We want the volume per atom of Si2GeO6 (C222) to come to 14.720 Å³, within 0.020 Å³, and ask which biaxial strain in the (001) plane achieves this. The answer comes from r2SCAN calculations in VASP 6.6.1. The choice is restricted to -2, -1, 0, +1 and +2 %, since these are the only settings at which a run can be made.

The first run, at 0 %, gives 14.522 Å³. So far the value is too low. Physics gives a clear hint here: stretching a crystal usually gives it more volume. Following that hint, we move to +1 % and obtain 14.629 Å³. Drawing a straight line through the last two results, we expect the target at roughly +1.9 %. We run at +2 %, the closest available setting, and obtain 14.725 Å³. The search is finished, since this value is close enough to 14.720 Å³. It took three runs.